The goal: among 11 crystals that contain rhenium, find a net spin moment per atom of 0.085 μB. Within 0.006 μB is fine. The net spin moment per atom comes from PBE, run in CP2K, candidate by candidate. The geometries here were relaxed with rev-vdW-DF2 first. These calculations used them as they were. We already know the density of states near the Fermi level of each candidate from earlier calculations. Here they are.

| candidate | DOS within 0.2 eV of the Fermi level (states/eV per atom) |
|---|---|
| ReSnSe2S2 (P3m1) | 0.40 |
| ReMoSeS3 (P3m1) | 0.48 |
| ReSnSe4 (P-3m1) | 0.46 |
| PdReSe2S2 (P3m1) | 0.95 |
| FeReSe2S2 (P3m1) | 1.22 |
| ReSnSeS3 (P3m1) | 0.40 |
| ReWSe4 (P-6m2) | 0.55 |
| ZrReSnSe6 (P3m1) | 0.37 |
| Re2SeS3 (P3m1) | 0.77 |
| ReSnSe4 (P3m1) | 0.49 |
| ReSnSe4 (P2/m) | 0.56 |

Earlier results on crystals that contain rhenium tell us something. Densities of states near the Fermi level and net spin moments per atom mostly move in opposite directions there. A higher density of states near the Fermi level points to a smaller net spin moment per atom. That guides the search. The first run is ReSnSe4 (P-3m1), and it gives 0.160 μB. That's above the target. We go for a higher density of states near the Fermi level: PdReSe2S2, with 0.95 states/eV per atom. Result: 0.000 μB. Linear estimate: a density of states near the Fermi level of about 0.69 states/eV per atom. Closest remaining: Re2SeS3, at 0.77 states/eV per atom. Value: 0.059 μB. Too low. So next we want a lower density of states near the Fermi level. That's ReWSe4, at 0.55 states/eV per atom. It gives 0.085 μB. This crystal fits. The search ends here.